# Which of the carbon-doped crystals that contain nitrogen reaches the wanted substitution energy

Which of 12 carbon-doped crystals that contain nitrogen reaches a substitution energy of 2.857 eV, within 0.100 eV? To answer this, the substitution energy is computed with r2SCAN in VASP for one candidate at a time. The following table gives the change in volume per atom of the candidates, taken from calculations made earlier.

| candidate | crystal structure | defect | change in volume (%) |
|---|---|---|---|
| SiGe5N8 | Pm | C-doped, cell of 28 atoms | 1.33 |
| HfTi3N4 | R-3m | C-doped, cell of 32 atoms | 0.45 |
| W3MoN4 | P-6m2 | C-doped, cell of 24 atoms | 0.06 |
| AlGa5P3N3 | P3m1 | C-doped, cell of 48 atoms | -0.31 |
| ZrHf2N2 | R3m | C-doped, cell of 35 atoms | 0.39 |
| ZnSnN2 | R3m | C-doped, cell of 28 atoms | 0.30 |
| Zr3Si3N8 | R3 | C-doped, cell of 28 atoms | 0.07 |
| Hf8N5 | P-4m2 | C-doped, cell of 26 atoms | 0.74 |
| YSc4GaN6 | P2/m | C-doped, cell of 24 atoms | 1.22 |
| Ba3NaN | P6_3/mmc | C-doped, cell of 30 atoms | 0.97 |
| ScInN2 | P2/m | C-doped, cell of 24 atoms | 0.99 |
| Si2GeN4 | R3m | C-doped, cell of 28 atoms | 1.14 |

Since, among carbon-doped crystals that contain nitrogen, the substitution energy has mostly been higher where the change in volume per atom is larger, the workflow takes this into account when choosing the next candidate. Beginning with C-doped ZrHf2N2, the workflow obtains a substitution energy of 1.704 eV. The result falls short of the target, so the search moves to C-doped Hf8N5, whose change in volume per atom of 0.74 % is larger. It gives 1.593 eV. Against the rule of thumb, the result for C-doped Hf8N5 lies further from the target than before, so the change in volume per atom does not account for everything. The search proceeds. Since the result lies below the target, a crystal with a larger change in volume per atom is taken next: C-doped YSc4GaN6, at 1.22 %, which gives 4.146 eV. This is too high, so the next candidate should have a smaller change in volume per atom. The choice is C-doped Ba3NaN, whose change in volume per atom is 0.97 %, and it gives 2.779 eV. The result matches the target of 2.857 eV within the tolerance, so the search stops with this crystal.